I looked for the biaxial strain in the (0001) plane that brings the mean nearest-neighbour distance of CdBr2 (R-3m) to 2.7986 Å, within 0.0010 Å, using PET-OMat-S+D3(BJ) in UPET and trying one setting after another. Runs are possible only at -1.2, 0, +1.2 and +2.4 %, so that is the set of settings to choose from.

To begin with I tried +2.4 %, which gave 2.8179 Å. The value so far was too high, and since stretching a crystal usually moves its atoms apart, the next setting had to lie on the side that corrects this. I chose 0 %, which gave 2.7986 Å. Since this lies within the tolerance, the search was complete after two runs.